Task: find the biaxial strain in the (0001) plane at which WTeS (P-6m2) has a mean nearest-neighbour distance of 2.587 Å, within 0.001 Å. The runs use PBE+D3(BJ) in VASP. Runs are possible only at -2.4, -1.2, 0, +1.2 and +2.4 %.

We begin at 0 % and get 2.572 Å. At this point the value is too low. The next setting follows from a known fact: stretching a crystal usually moves its atoms apart. So we take +1.2 %. This gives 2.580 Å. From the last two runs, a straight line puts the target at about +2.3 %. The nearest setting is +2.4 %. There we get 2.587 Å. This is within the tolerance of the target value. We stop here after three runs.